The aim of this part was to find the biaxial strain in the (0001) plane at which the maximum zone-centre phonon frequency without LO shift of Al4Sb3As (R3m) reached 363.6 cm⁻¹, within 0.6 cm⁻¹. To answer this, calculations were run with PET-OMat-S+D3(BJ) in UPET 0.3.1. Calculations could be done only for the settings 0, +1, +2 and +3 %, and no values between or beyond these were available.

The search began at +3 %, with a result of 351.7 cm⁻¹. With the first result too low at the outermost setting, only one direction was left to search. I then ran +1 %, and it gave 358.4 cm⁻¹. A linear estimate from the last two runs put the target at about -0.6 %. The closest setting available was 0 %, and the run there gave 363.3 cm⁻¹. As this was close enough to 363.6 cm⁻¹, the search was finished.

The following table summarises the runs described above in the order in which they were performed.

| strain (%) | max. phonon at Γ, no LO shift (cm⁻¹) |
|---|---|
| 3 | 351.7 |
| 1 | 358.4 |
| 0 | 363.3 |